## Finding the biaxial strain in the (001) plane that gives AlGa2N3 (I-4m2) the band gap we want

Our task is to find the biaxial strain in the (001) plane at which AlGa2N3 (I-4m2) has a band gap of 3.957 eV, within 0.004 eV. We shall do this by running GLLB-SC calculations in GPAW 26.7.0. The crystal structures used here had already been relaxed with PBEsol, which is a different method. Each calculation has to use one of the settings listed here: -1, -0.5, 0, +0.5 and +1 %.

The first run, at -1 %, gives 4.015 eV.

Our first run sat at one end of the range of settings, and the value it gave was too high. The only way forward is towards the other end, so we try 0 % next and obtain 3.964 eV.

Since the last step did not go far enough, we carry on in the same direction to +0.5 % and obtain 3.945 eV.

So no available setting is close enough. The target of 3.957 eV lies between the results of the neighbouring settings 0 % and +0.5 %, both outside the tolerance. We report 0 % as the closest, with 3.964 eV, and note that a straight line between the two results reaches the target at about +0.18 %.